Tuning the surface energy of FeAs2 (Pnnm) by thickness of a film with (100) faces

Aim: to find the thickness of a film with (100) faces at which the surface energy of FeAs2 (Pnnm) reaches 1.38 J/m², within 0.04 J/m². Method: r2SCAN calculations in the unnamed code. Calculations can be carried out at the following settings only: 5.2, 7.9, 10.5 and 13.1 Å.

At 7.9 Å the first result is 2.27 J/m². Above target, direction unknown. Second run at 10.5 Å: 2.28 J/m². Since the last step increased the distance to the target, the search turns to the other side, at 5.2 Å, where the result is 1.40 J/m². This meets the target of 1.38 J/m² within the tolerance, and the search stops here.

The table below records every run in the sequence in which it was made.

<table>
<tr><th>thickness (Å)</th><th>surface energy (J/m²)</th></tr>
<tr><td>7.9</td><td>2.27</td></tr>
<tr><td>10.5</td><td>2.28</td></tr>
<tr><td>5.2</td><td>1.40</td></tr>
</table>